Using GPAW with r2SCAN, a series of runs for CdF2 (fluorite) was made to locate the pressure that gives a density of 6.626 g/cm³ to within 0.010 g/cm³. At 0, 1.5, 3 and 4.5 GPa, and at no other setting, runs could be performed.

The search begins at 3 GPa, where the result is 6.556 g/cm³. So far the result is too low, and pressure raises the density. The search therefore moves to 4.5 GPa, where the value is 6.631 g/cm³. This meets the target: at 4.5 GPa the value is 6.631 g/cm³, after two runs in total. Between the runs, interpolation gives about 4.40 GPa as the setting for exactly 6.626 g/cm³.